Which of 13 crystals that contain arsenic has a maximum zone-centre phonon frequency without LO shift of 369.73 cm⁻¹, within 7.00 cm⁻¹? To answer this, GFN1-xTB calculations are run in tblite 0.8.0 on one candidate after another.

The mean nearest-neighbour distance of each candidate, known from earlier calculations, is listed in the table below.

| candidate | mean nearest-neighbour distance (Å) |
|---|---|
| Al7As3P4 (R3m) | 2.39 |
| Al3SbAsP3 (Pmm2) | 2.41 |
| AlB3AsP3 (P3m1) | 2.06 |
| AlInAsP (R3m) | 2.41 |
| Al3AsP2 (P3m1) | 2.39 |
| Ga6SbAs5 (P3m1) | 2.51 |
| Al3SbAs4 (P-43m) | 2.46 |
| InAs (wurtzite) | 2.63 |
| In8AsP7 (R3) | 2.56 |
| In2AsP (C2) | 2.59 |
| Al2In5As3P4 (R3m) | 2.51 |
| Al3Ga2BiAs4 (R3m) | 2.51 |
| Al6GaSbAs6 (Cm) | 2.42 |

For crystals that contain arsenic, it is known from earlier results that the mean nearest-neighbour distance and the maximum zone-centre phonon frequency without LO shift mostly move in opposite directions: those with a larger mean nearest-neighbour distance tend to have a lower maximum zone-centre phonon frequency without LO shift. This served as a guide in choosing.

The first candidate is In2AsP, and its maximum zone-centre phonon frequency without LO shift comes out as 335.64 cm⁻¹.

As this is below the target, the next candidate is Ga6SbAs5, whose mean nearest-neighbour distance of 2.51 Å is smaller. Its calculation yields 246.12 cm⁻¹.

The result for Ga6SbAs5 moved away from the target, contrary to the rule of thumb, which shows that the mean nearest-neighbour distance is not the only factor. The search nevertheless continues. With the result too low, Al7As3P4 is chosen next for its smaller mean nearest-neighbour distance of 2.39 Å. It gives 432.09 cm⁻¹.

The last two results define a straight line that reaches the target at a mean nearest-neighbour distance of about 2.43 Å. Of the candidates not yet calculated, Al6GaSbAs6 (2.42 Å) is closest, and its result is 372.26 cm⁻¹.

The result agrees with the target of 369.73 cm⁻¹ within the tolerance, and the search among the crystals ends here.